# Screening crystals of four elements for a target formation energy

Search among 12 crystals of four elements for a formation energy of −0.7886 eV/atom, within 0.0600 eV/atom. Method: PBE+D3 in SIESTA 5.4.2, one candidate per run.

Volume per atom from earlier calculations, by candidate:

| candidate | structure | volume per atom (Å³) |
|---|---|---|
| AlGaInSb3 | Cm | 31.82 |
| BiSbTe2Se | P2_1/m | 31.71 |
| Si2SnS5O | P1 | 22.27 |
| In4TeSe2S | P3m1 | 30.88 |
| AlGaIn2As4 | Cm | 26.26 |
| Mg8TeSeS6 | Pm | 24.52 |
| Ba2ZnHgO4 | P4/mmm | 18.90 |
| CuAuIBr | P3m1 | 25.37 |
| SiSnPb2O6 | R-3 | 12.12 |
| Na2Ag2TeSe | P4mm | 23.40 |
| RbNaH2O2 | Pm | 16.05 |
| MgCd5Se4S2 | P3m1 | 26.76 |

The choice relies on earlier results for crystals of four elements: where the volume per atom is larger, the formation energy is mostly higher.

1. First candidate: Mg8TeSeS6. Its formation energy is −1.4055 eV/atom.
2. The value is too low. In4TeSe2S, with a larger volume per atom of 30.88 Å³, comes next and gives −0.5165 eV/atom.
3. The last two results, joined by a straight line, place the target near a volume per atom of 28.93 Å³. MgCd5Se4S2, with 26.76 Å³, is closest of those left. Result: −0.7670 eV/atom.

This is the crystal that was sought. The search ends.